Finding the pressure that gives HgSnPb2 (Cm) the wanted lattice parameter a

Here we search for the pressure that gives HgSnPb2 (Cm) a lattice parameter a of 5.9469 Å, within 0.0070 Å. Each run is a calculation with PBEsol in VASP. For this question, the runs are limited to 0, 1.5, 3, 4.5 and 6 GPa. Other settings cannot be computed here.

We start at 6 GPa and get 5.8930 Å. The current result is too low. We can use what we know, namely that pressure usually shortens the lattice parameters, to pick 4.5 GPa as the next setting. It gives 5.9282 Å. A linear estimate based on the last two runs points to about 3.7 GPa. At 3 GPa, the nearest available setting, the result is 5.9630 Å. Neither 3 GPa nor 4.5 GPa gets within the tolerance, even though the target of 5.9469 Å lies between their results and no setting lies between them. We take 3 GPa as the closest, with 5.9630 Å. For a rough idea, a straight line between the two results meets the target at about 3.7 GPa.